At which pressure does the lattice parameter a of Si3GeC2 (C222) reach 4.6858 Å, within 0.0040 Å? You answer this with r2SCAN calculations in GPAW. For this task, you pick your runs from 0, 3, 6 and 9 GPa and from nothing else.

You start at 0 GPa and obtain 4.7467 Å. The current value is too high. From physics we know that pressure usually shortens the lattice parameters, so 6 GPa is the sensible next choice. It yields 4.6850 Å. That meets the target within the tolerance. The search ends here, after two runs.